## Matching a target lattice parameter a within crystals of the ReO3 type

Goal: among 11 crystals of the ReO3 type, find one whose lattice parameter a is 3.8992 Å, allowing 0.0700 Å either way. We run PBE in VASP for one candidate at a time.

We already have the mean atomic mass for each candidate, so we list it here:

| candidate | mean atomic mass (u) |
|---|---|
| HfAs3 | 100.8 |
| Ir3P | 151.9 |
| AlC3 | 15.8 |
| MoS3 | 48.0 |
| Hf3Te | 165.8 |
| Ta3N | 139.2 |
| Mo3Si | 79.0 |
| BiTe3 | 147.9 |
| ScF3 | 25.5 |
| LiSb3 | 93.1 |
| In3As | 104.8 |

Earlier results for crystals of the ReO3 type show that those with a higher mean atomic mass mostly have a larger lattice parameter a. We use that to pick the next candidate. We start with MoS3, which gives 4.7055 Å. That is too high. The next candidate, AlC3, has a lower mean atomic mass (15.8 u) and gives 3.9320 Å. This is close enough to the target of 3.8992 Å, so the search ends with this crystal after two runs.